Which share of S replaced by Se gives HgS (zinc blende) the volume per atom I wanted

I searched for the share of S replaced by Se at which the volume per atom of HgS (zinc blende) comes to 29.6 Å³, with a tolerance of 0.2 Å³, running PBE in ABINIT. Keep in mind that I can only compute at 0, 25, 50, 75 and 100 %.

First I tried 50 %. That gives 28.7 Å³. That falls short of the target. With only one run the direction is unknown, so I checked 75 %, which gives 29.6 Å³. This is close enough to 29.6 Å³, so no further runs were needed.